**Screening crystals that contain tin for a chosen mean nearest-neighbour distance**

The problem is to find which of 9 crystals that contain tin has a mean nearest-neighbour distance of 2.539 Å, within 0.020 Å. The mean nearest-neighbour distance is calculated with PBE in CP2K 2026.2, for one candidate at a time. Each candidate's mean atomic mass is known already, and the table below lists it.

```
candidate   structure  mean atomic mass (u)
TiTaSn2O6      P4/mmm                    56
Cd2SnF6          Cmcm                    51
Sr2TiSnO6        I4/m                    44
Si6GeSn         P-42m                    45
TiSiSn2O8        Cmm2                    37
ZrHf2Sn3N8       C2/m                    65
HfSn3S8          R-3m                    66
AuSnTeSe          R3m                   131
Sr2ZrSnO6      P4/mmm                    48
```

For crystals that contain tin, earlier results indicate that the mean nearest-neighbour distance is mostly larger where the mean atomic mass is higher. The choice of candidate is guided accordingly. Starting with AuSnTeSe, we obtain 2.896 Å. As the result is too high, we proceed to ZrHf2Sn3N8, whose mean atomic mass of 65 u is lower. The calculation gives 2.151 Å. The result falls short of the target. We therefore turn to HfSn3S8, whose mean atomic mass is higher at 66 u, and obtain 2.587 Å. Let us summarize the search. Following its rule and the results gathered, one expects the desired crystal to have a mean atomic mass no lower than 65 u and no higher than 66 u. Inspection of the remaining candidates shows that none has a mean atomic mass in this interval, so the search yields no crystal. For comparison, HfSn3S8 gave the closest value, 2.587 Å, over the three runs carried out.